The task: among 14 crystals of space group R3m, find one with an elastic constant C13 of 45.3 GPa, within 3.0 GPa. Each candidate is calculated in turn with MACE-MPA-0 in MACE. Below is the mean nearest-neighbour distance of each candidate, taken from earlier calculations.

| candidate | mean nearest-neighbour distance (Å) |
|---|---|
| Sc3AlInN5 | 2.2176 |
| LiGaTe2 | 2.6262 |
| In4SiPb | 2.9524 |
| InFeNiO4 | 2.0314 |
| Li2CdSi2Sn | 2.6318 |
| ZnHgS2 | 2.4162 |
| SrNb3S6 | 2.5019 |
| Si13Ge | 2.3685 |
| GeSnTeS | 2.7995 |
| Zn3Be2Se4S | 2.3187 |
| Zn5TeSeS3 | 2.3980 |
| TaNb2AlCo8 | 2.4828 |
| ZnAlPSe | 2.3895 |
| Si9Sn | 2.3891 |

The choice is guided by earlier results. In crystals of space group R3m, a larger mean nearest-neighbour distance mostly comes with a lower elastic constant C13.

1. For Li2CdSi2Sn, the first candidate, the calculation gives 29.0 GPa.
2. The value is below the target. Next is SrNb3S6, with a smaller mean nearest-neighbour distance of 2.5019 Å. It gives 33.9 GPa.
3. Linear estimate: mean nearest-neighbour distance near 2.1997 Å. Of the remaining crystals, Sc3AlInN5 is closest (2.2176 Å). The calculation gives 91.7 GPa.
4. By a straight line through the last two points, the target needs a mean nearest-neighbour distance near 2.4458 Å. ZnHgS2 is closest, at 2.4162 Å, and gives 37.2 GPa.
5. The linear estimate is a mean nearest-neighbour distance of about 2.3867 Å. Nearest among the rest is Si9Sn, with 2.3891 Å. Its result is 44.7 GPa.

The search ends with Si9Sn. Its value of 44.7 GPa lies within the tolerance. Total: five runs.